**Finding the share of O replaced by P that gives SnO2 (rutile) a chosen gap between filled and empty levels**

At which share of O replaced by P does the gap between filled and empty levels of SnO2 (rutile) reach 1.12 eV, within 0.06 eV? Calculations with optB88-vdW in VASP 6.6.1 answer this. Before these calculations, all structures had been relaxed with r2SCAN. Calculations are available only at 0, 3.12, 6.25 and 12.5 %.

The first run, at 12.5 %, gives 0.00 eV.

Too low at the end of the range: the first run leaves only one side to search. Running 3.12 % next gives 0.15 eV.

Since the last step fell short, the search moves on to 0 %, which gives 1.10 eV.

That lies close enough to the target of 1.12 eV, and the search stops here.